### The density of Ni3Sn4 (C2/m) as a function of biaxial strain in the (100) plane

For Ni3Sn4 (C2/m), we search for the biaxial strain in the (100) plane that gives a density of 9.12 g/cm³ within 0.01 g/cm³. The runs use LDA in SIESTA. Calculations are available only at -3, -2, -1 and 0 %.

At 0 %, the result is 9.02 g/cm³.

The current result is too low. It is known that stretching a crystal usually lowers its density. The search therefore moves to −1 %, which gives 9.12 g/cm³.

This is within the tolerance of the target, so the search stops.